The task is to pick, from 13 crystals that contain hafnium, the one whose maximum zone-centre phonon frequency without LO shift is 829.7 cm⁻¹ within 30.0 cm⁻¹. We work through the candidates one by one, using PBE in VASP 6.6.1.

From earlier calculations, we already know the volume per atom of each candidate. They are listed here.

```
candidate    structure  volume per atom (Å³)
Hf2SiGeO8          I-4                10.265
ZrHfPb2O6           Cm                14.831
ZrHfO4           I-4m2                14.367
HfS2              Pa-3                20.711
HfMoH2O6           R-3                 9.169
HfVO4               Pc                10.755
HfVO4            P-4m2                10.411
HfS2          I4_1/amd                23.863
HfWO5           Pmn2_1                14.527
Zr2HfN3           Immm                11.980
ZrHfNi2Sn2         R3m                19.219
HfGeO3            Amm2                14.130
Hf3Ag       Cu3Au type                20.813
```

When we look at earlier results for crystals that contain hafnium, a larger volume per atom tends to go with a lower maximum zone-centre phonon frequency without LO shift. That gives us a sensible way to choose.

1. The first candidate is ZrHfO4, and its maximum zone-centre phonon frequency without LO shift comes out as 617.1 cm⁻¹.
2. We are below the target, so we go to HfVO4 (Pc), whose volume per atom of 10.755 Å³ is smaller. This gives 718.5 cm⁻¹.
3. To bring the value up toward the target, we try HfMoH2O6, with a smaller volume per atom of 9.169 Å³. The result is 1268.7 cm⁻¹.
4. A linear estimate from the last two results suggests a volume per atom of about 10.434 Å³. Among the crystals still left, HfVO4 (P-4m2) is nearest, at 10.411 Å³. Its result is 682.8 cm⁻¹.
5. From a linear estimate through the last two points, the target lay near a volume per atom of 10.100 Å³. The nearest candidate left was Hf2SiGeO8, with 10.265 Å³. Its result was 827.1 cm⁻¹.

This is within the tolerance of the target, so this crystal is the one we were looking for.